**Screening crystals of space group P-3m1 by effective electron mass**

Among 8 crystals of space group P-3m1, one with an effective electron mass of 0.41 mₑ within 0.01 mₑ is the goal. We compute the effective electron mass candidate by candidate with PBEsol in VASP 6.6.1.

The following table reports the band gap of each candidate as known from earlier calculations.

| candidate | band gap (eV) |
|---|---|
| K4PdPtC4 | 1.10 |
| Rb4PdPtC4 | 1.28 |
| BaZn2P2 | 0.50 |
| Na4PdPtC4 | 0.46 |
| SrNb2Pb3O9 | 2.58 |
| Sr2MgS3 | 2.28 |
| SrZn2P2 | 0.70 |
| Cs4PdPtC4 | 1.37 |

The choice follows a trend from earlier results for crystals of space group P-3m1: those with a larger band gap mostly have a larger effective electron mass.

We begin with BaZn2P2 and obtain 0.34 mₑ.

The value lies below the target, and K4PdPtC4, with a larger band gap of 1.10 eV, comes next. The calculation yields 0.31 mₑ.

Contrary to the rule of thumb, K4PdPtC4 takes the result further from the target. The band gap evidently does not decide everything, and we continue. Since the value is too low, the search moves to Cs4PdPtC4, whose band gap is larger at 1.37 eV. Its result is 0.39 mₑ.

To raise the result, the next candidate is Sr2MgS3, whose band gap of 2.28 eV is larger. It gives 0.41 mₑ.

With this result, the search has found the crystal it looks for.